# Density of crystals of space group P3m1: selection of a candidate

The density of 13 crystals of space group P3m1 is calculated one candidate after another with PBE in VASP, until one is within 0.20 g/cm³ of 9.86 g/cm³.

The mean atomic mass of each candidate is already known and is listed below.

```
candidate,mean atomic mass (u)
YCuTeO,74.01
TiSnPbC,96.45
AlGa2InSb4,96.04
CoNiRuGe6,72.72
BeSiN2,16.28
ScAlP2,33.47
Si5C7,18.71
Si4GeC5,24.50
Mg2Zn3Hg3S8,68.94
CuAg2Bi,122.07
LuAlO3,49.99
Al3NiCu,40.64
YGaN2,46.66
```

For crystals of space group P3m1, earlier results indicate that the density is mostly higher when the mean atomic mass is higher. This rule guided the next choice.

The first calculation is for Si5C7 and gives 3.07 g/cm³. The result is too low, so a crystal with a higher mean atomic mass is chosen next: TiSnPbC, with 96.45 u. It gives 7.40 g/cm³. Since the value is too low, the next candidate should have a higher mean atomic mass. CuAg2Bi (122.07 u) is chosen and gives 9.86 g/cm³. With this result the search is complete: this crystal is the one required.